# Target mean nearest-neighbour distance for YAlN2 (P3m1): a scan over pressure

The aim is to find the pressure at which the mean nearest-neighbour distance of YAlN2 (P3m1) reaches 1.9649 Å, within 0.0010 Å. Calculations with PBEsol in VASP answer this. Calculations could be carried out at 0, 1.5, 3 and 6 GPa and at no other settings.

A first calculation at 0 GPa returns 1.9774 Å. The value obtained so far is too high. Since pressure usually brings the atoms closer together, the search moves to 1.5 GPa. This run gives 1.9714 Å. By a linear estimate, the target lies at roughly 3.1 GPa. The run is made at 3 GPa, the nearest available setting. It returns 1.9655 Å. This is close enough to the target value of 1.9649 Å. The search therefore ends.

The runs described above are summarised here in the order in which they were performed.

```
pressure (GPa)  mean nearest-neighbour distance (Å)
0                                            1.9774
1.5                                          1.9714
3                                            1.9655
```